Using PET-OMat-S in UPET 0.3.1, we look for the biaxial strain in the (001) plane that brings the in-plane stress of K3TeF (Pm-3m) to -0.6 GPa, with a tolerance of 0.1 GPa. The available settings are limited to -2.4, -1.2, +1.2 and +2.4 %.

At +2.4 %, the first calculation yields 0.9 GPa. Our current value is too high, and more stretching needs more tensile stress. The search therefore moves to +1.2 %, which gives 0.5 GPa. A straight line through the last two runs reaches the target at about -2.1 %. The nearest setting available is -2.4 %, which gives -1.2 GPa. Drawing a straight line through the last two results, we expect the target near -1.1 %. We take the closest available setting, -1.2 %, and get -0.6 GPa. The result is close enough to the target, so we are done after four runs.

All the runs from this section are collected in the following table, in the order in which they were done.

\begin{tabular}{lr}
\hline
strain (\%) & in-plane stress (GPa) \\
\hline
2.4 & 0.9 \\
1.2 & 0.5 \\
-2.4 & -1.2 \\
-1.2 & -0.6 \\
\hline
\end{tabular}